# Picking a crystal by its electron affinity among films with (010) faces

The goal: among 10 films with (010) faces, find an electron affinity of 4.32 eV. Within 0.06 eV is fine. The electron affinity comes from vdW-DF, run in SIESTA, candidate by candidate. We didn't relax the structures in this step. They'd been relaxed with PBEsol before.

We already know the band gap of each candidate from earlier calculations. Here they are.

```
candidate,crystal structure,film,band gap (eV)
AlGa3SbAs3(010),Cm,4.1 Å,1.63
SiGe3F(010),–,"13 Å, H-capped, F at the surface",0.36
AlGaSe3(010),Cm,5.7 Å,0.99
YVPb2O6(010),Amm2,12.4 Å,2.10
SiGe3Br(010),–,"13 Å, H-capped, Br at the surface",0.37
SiGe3Cl(010),–,"13 Å, H-capped, Cl at the surface",0.41
Al2CdSnSb4(010),Cm,11.2 Å,0.46
SiGe3H(010),–,"13 Å, H-capped, H at the surface",0.52
Al3GaS6(010),Cm,5.4 Å,1.80
Ta2O5(010),Pmmn,13.0 Å,0.93
```

For films with (010) faces, a larger band gap mostly goes with a smaller electron affinity. That is what earlier results show. So it guides our choice.

For SiGe3Br(010), the electron affinity is 4.89 eV. That's our starting point.

Too high. So next we want a larger band gap. That's Ta2O5(010), at 0.93 eV. It gives 4.50 eV.

From the last two points, a straight line gives a band gap of roughly 1.19 eV. AlGaSe3(010) is closest among the rest, at 0.99 eV. We get 4.29 eV.

This crystal fits. The search ends here.